**Finding the biaxial strain in the (010) plane that sets the strain normal to the plane of NiPdSi2 (P2_1)**

Goal: find the biaxial strain in the (010) plane that gives NiPdSi2 (P2_1) a strain normal to the plane of -0.8 %, to within 0.2 %. Each run is a PET-OMAD-S calculation in UPET. Calculations exist for -1, -0.5, +0.5 and +1 % and for no other settings.

First run: -1 %, giving 1.8 %.
So far the result is too high. We know that a crystal that is stretched in a plane usually gets thinner across it. This points to +0.5 %, which gives -0.8 %.
This lies within the tolerance of the target. The search took two runs.